**Identification of a crystal with a prescribed bulk modulus among crystals that contain carbon**

Which of 12 crystals that contain carbon has a bulk modulus of 325 GPa, within 10 GPa, is examined here with LDA in GPAW 26.7.0, the bulk modulus being calculated for one candidate at a time. For each candidate, the formation energy obtained in earlier calculations is given in the table below.

\begin{tabular}{lrr}
\hline
candidate & structure & formation energy (eV/atom) \\
\hline
Sc3InC & Pm-3m & -0.7663 \\
YAg3C & Pm-3m & 0.5053 \\
TiSi4C5 & R3m & -0.1720 \\
TiSi2C3 & I-4m2 & -0.0826 \\
VC & rock salt & -0.5195 \\
Si4Ge3C & P-43m & 0.2132 \\
TaC & rock salt & -0.6924 \\
TiSiC2 & P-4m2 & -0.0110 \\
TiC & rock salt & -0.9207 \\
Ta2NbC3 & P-3m1 & -0.6875 \\
ZrTaCN & P4/mmm & -1.3757 \\
SnC & zinc blende & 0.7611 \\
\hline
\end{tabular}

Earlier results for crystals that contain carbon show that those with a higher formation energy mostly have a lower bulk modulus. This trend was used to guide the choice of candidates.

The search is begun with TiSiC2, giving 199 GPa. The value is too low, and Sc3InC, having a lower formation energy of -0.7663 eV/atom, is therefore examined. It gives 114 GPa. Contrary to expectation, the calculation of Sc3InC moves the result away from the target. The formation energy is thus not all that counts, and the search is continued. To raise the result, a crystal with a lower formation energy is selected: ZrTaCN (-1.3757 eV/atom). Its calculation yields 318 GPa. This crystal meets the target within the tolerance and is thus the one being looked for.